At which biaxial strain in its plane does WS2 (single layer) reach a maximum zone-centre phonon frequency without LO shift of 448.7 cm⁻¹, within 0.7 cm⁻¹? I worked this out with GFN1-xTB calculations in tblite 0.8.0. Only -1, -0.5, 0, +0.5 and +1 % are available as settings for these runs.

The first run, at +0.5 %, gave 446.7 cm⁻¹. Since the value was too low and a single run gives no direction, I tried +1 % next and got 443.3 cm⁻¹. The last two runs, joined by a straight line, point to roughly +0.21 %. I used 0 %, the closest available, and it gave 450.0 cm⁻¹. Neither of the adjacent settings 0 % and +0.5 % gets within the tolerance, although 448.7 cm⁻¹ lies between what they give. The best of them is 0 %, with 450.0 cm⁻¹. By linear interpolation the target would be reached at about +0.20 %, which is not one of the available settings.